We want the biaxial strain in its plane at which ScAlCl6 (single layer) has a minimum direct gap of 4.354 eV, within 0.004 eV. The calculations for this are done with r2SCAN in VASP 6.6.1. One practical point before we go on: calculations can be done only at 0, +0.75, +1.5 and +3 %.

Our first run is at 0 %. It gives 4.370 eV.

Here is what we know so far: the first run used the end of the range, and its value is too high. The remaining settings all lie on one side of it. Trying +0.75 % next, we get 4.355 eV. This result is within the tolerance, and we are done after two runs.